Screening of crystals that contain silver by elastic constant C12

Among 14 crystals that contain silver, one with an elastic constant C12 of 123 GPa, within 3 GPa, was sought. Each candidate was calculated in turn with PET-MAD-S 1.6 in UPET 0.3.1. The candidates, with their formation energy from earlier calculations, were as follows.

```
candidate	structure	formation energy (eV/atom)
MgAg2GeSe4	I-4	-0.548
In2Ag3	R-3m	0.024
MgAg2	cubic Laves	-0.064
BaAg4SbP	R3m	-0.356
Cu2AgPSe4	I-42m	-0.203
LiMgAgSn	F-43m	-0.266
Ca3Ag3AsP2	P-62m	-0.888
Sr2Ag2BiAs	P-6m2	-0.791
LiLa2MgAg4	P4/mmm	-0.218
CuAgCl2	R-3m	-0.530
CuAgRhIr	P3m1	0.142
ZnAg2SiS4	I-4	-0.639
AgIr2W	P4/mmm	-0.005
Cs2TiAg2Se4	P4_2/mcm	-1.122
```

For crystals that contain silver, a higher formation energy had mostly gone with a higher elastic constant C12 in earlier results, and this was used to decide which candidate to try.

The search began with Sr2Ag2BiAs, which gave 43 GPa. Since the value fell short of the target, CuAgRhIr, with its higher formation energy of 0.142 eV/atom, was taken next, giving 124 GPa. This was the crystal that was sought, and the search stopped after two runs.